We search for the pressure that brings the lattice parameter b of GaB3N4 (Imm2) to 12.20 Å within 0.08 Å, using rev-vdW-DF2 in VASP 6.6.1. The setup permits calculations at 0, 2, 4, 6 and 8 GPa and at no other settings.

The first run, at 2 GPa, gives 12.63 Å. The current result is too high, and pressure usually shortens the lattice parameters. The search therefore tries 6 GPa next and obtains 11.91 Å.

A straight line through the last two runs reaches the target at about 4.4 GPa. The nearest available setting is 4 GPa, which gives 12.22 Å. That result meets the tolerance, and the search ends after three runs.